## Finding the share of Hf replaced by Zr that gives HfC (rock salt) the wanted mean nearest-neighbour distance

At what share of Hf replaced by Zr does HfC (rock salt) reach a mean nearest-neighbour distance of 2.3256 Å, within 0.0020 Å? To find out, I run calculations with r2SCAN in VASP. The setup allows runs at 0, 25, 50, 75 and 100 %, with no settings in between or beyond these.

I start at 50 %, which gives 2.3366 Å. The value is too high, but one point does not show the direction. I try 0 % next, which gives 2.3169 Å.

Linearly, the last two runs point to about 22 %. The run at 25 %, as close as the settings allow, gives 2.3267 Å. The target is reached at 25 %, where the value is 2.3267 Å. In total, three runs were made.

For reference, here are all of these runs in the order they were carried out.

| share replaced (%) | mean nearest-neighbour distance (Å) |
|---|---|
| 50 | 2.3366 |
| 0 | 2.3169 |
| 25 | 2.3267 |